## Searching among crystals that contain silicon for a chosen density

We want a crystal with a density of 8.2 g/cm³, to within 0.2 g/cm³, from a list of 15 crystals that contain silicon. The calculations, with MACE-MPA-0 in MACE 0.3.16, go one candidate at a time. The following table shows the mean atomic mass of each candidate, a property available before the search begins.

```
candidate            mean atomic mass (u)
ZrHfSiGeS8 (I-4)                     52.2
TiWMoSi6 (Fmm2)                      55.1
Ni8Si7Ge (R3)                        46.2
Si3Ge4Sn (P3m1)                      61.7
GdRu2Si2 (I4/mmm)                    83.1
Nb3W2Si3 (P6_3/mcm)                  91.3
TaSi4C5 (Imm2)                       35.3
Hf3Si3N8 (P-6)                       52.3
TiPdSi (P-62m)                       60.8
Si3Ge5 (Pmm2)                        55.9
Hf3Co3Si2Ge (P-6)                    93.5
MoSiAs (P4/nmm)                      66.3
Ti4CoNi3Si4 (Pm)                     44.9
Li3Si2 (P4/mbm)                      15.4
LiRh2Si2 (P4/mbm)                    53.8
```

In earlier results for crystals that contain silicon, the mean atomic mass and the density have mostly risen together, so that a higher mean atomic mass meant a higher density. The search follows this trend. Starting with MoSiAs, we find a density of 7.1 g/cm³. This is too low, so the next candidate should have a higher mean atomic mass: Nb3W2Si3, with 91.3 u. It gives 9.7 g/cm³. A linear estimate from the two latest results suggests a mean atomic mass of roughly 76.9 u. Among those not yet tried, GdRu2Si2 is nearest, with 83.1 u. Its result is 8.1 g/cm³. That result lies within the tolerance, which makes this crystal the one being sought. The search ends after three runs.